### Adjusting biaxial strain in the (0001) plane to reach a target mean nearest-neighbour distance in WMoSe3S (P3m1)

We want the biaxial strain in the (0001) plane at which WMoSe3S (P3m1) has a mean nearest-neighbour distance of 2.4701 Å, with a tolerance of 0.0008 Å. Each run is a PET-MAD-S 1.6+D3(BJ) calculation in UPET 0.3.1. Runs can be done at -2.25, -1.5, -0.75 and 0 %, and at no other setting.

At 0 %, the first run gives 2.4864 Å.

The next run uses -1.5 % and gives 2.4755 Å. This choice follows from two facts: the value so far is too high, and stretching a crystal usually moves its atoms apart.

A straight line through the last two runs reaches the target at about -2.24 %. The nearest available setting is -2.25 %, and it gives 2.4705 Å.

This result is within the tolerance, and the search ends after three runs.